# Search over the strain along [100] under uniaxial stress for a specified volume per atom in LiLaPbP2 (Pmmm)

This workflow searches for the strain along [100] under uniaxial stress that brings the volume per atom of LiLaPbP2 (Pmmm) to 22.345 Å³ (tolerance 0.020 Å³). Each run is a PET-MAD-S 1.6 calculation in UPET. The permitted settings are fixed at -0.75, 0, +0.75 and +1.5 %, and no other values can be requested.

We start at 0 %, which gives 22.146 Å³. At this point the result is too low. It is known that stretching a crystal usually gives it more volume, so the search moves to +1.5 %, obtaining 22.353 Å³. That is within the tolerance of the target value, and no further runs are needed.